Which of 11 crystals that contain copper reaches a bulk modulus of 109.8 GPa within 2.0 GPa? I address this with EAM calculations in LAMMPS 22 Jul 2025, one candidate after another.

For each candidate, earlier calculations provide the volume per atom, which I list below.

| candidate | structure | volume per atom (Å³) |
|---|---|---|
| Ti2AlCu | P3m1 | 16.3 |
| Co2Cu4Ag | C2/m | 12.7 |
| Fe2Co3Cu3 | P-4m2 | 11.6 |
| Co3Cu5 | P-6m2 | 12.8 |
| CoCuAg2 | P2/m | 14.6 |
| Co5NiCu2 | P2/m | 11.3 |
| Co2Cu3 | Immm | 11.6 |
| CoNiCu | C2 | 11.3 |
| NiCu7Ag2Pt2 | Pmm2 | 12.9 |
| TiCu2Ag | Heusler | 14.9 |
| NiCu2Au | P2/m | 13.0 |

Earlier results for crystals that contain copper show that those with a larger volume per atom mostly have a lower bulk modulus. I use this trend to guide the choice of the next candidate.

A first calculation for NiCu7Ag2Pt2 yields 120.9 GPa. The result exceeds the target. I therefore choose CoCuAg2, whose volume per atom is larger at 14.6 Å³, and obtain 135.3 GPa. With CoCuAg2, the value moved away from the target. Evidently the volume per atom is not the only factor at play. With the result above the target, I move to Ti2AlCu, whose volume per atom of 16.3 Å³ is larger. The calculation gives 88.1 GPa. A linear estimate from the last two points gives a volume per atom of about 15.5 Å³. I therefore calculate TiCu2Ag, with 14.9 Å³ the closest remaining, and get 108.6 GPa. This crystal matches the target of 109.8 GPa within the tolerance, so it is the one I was looking for. The search took four runs.